A search is made among 9 gold-doped crystals for a change in volume per atom of 3.40 %, within 0.10 %. One candidate at a time is calculated, with PBEsol in VASP.

The candidates and their distance to the site's neighbours, taken from earlier calculations:

| candidate | crystal structure | defect | mean distance to neighbours (Å) |
|---|---|---|---|
| ZnGaTlO4 | R3m | Au-doped, cell of 28 atoms | 2.1604 |
| CoIrSi4 | R-3m | Au-doped, cell of 24 atoms | 2.5328 |
| PdPt3Si4 | Pm | Au-doped, cell of 32 atoms | 2.7019 |
| Cr2NiO4 | spinel | Au-doped, cell of 28 atoms | 2.1359 |
| Al3NiPtRh | Amm2 | Au-doped, cell of 24 atoms | 2.6604 |
| YRh2Si2 | I4/mmm | Au-doped, cell of 25 atoms | 2.4954 |
| Zr2Ag | I4/mmm | Au-doped, cell of 27 atoms | 3.0684 |
| AlCoCu2 | P4mm | Au-doped, cell of 32 atoms | 2.6895 |
| CoNiSi4 | P4/mmm | Au-doped, cell of 24 atoms | 2.4868 |

The choice was guided by earlier results for gold-doped crystals: where the distance to the site's neighbours is larger, the change in volume per atom is mostly smaller.

First candidate: Au-doped ZnGaTlO4. Result: 2.80 %.

The value lies below the target. A smaller distance to the site's neighbours is therefore sought, and Au-doped Cr2NiO4, at 2.1359 Å, gives 3.34 %.

Au-doped Cr2NiO4 meets the target of 3.40 % with 3.34 %, after two runs.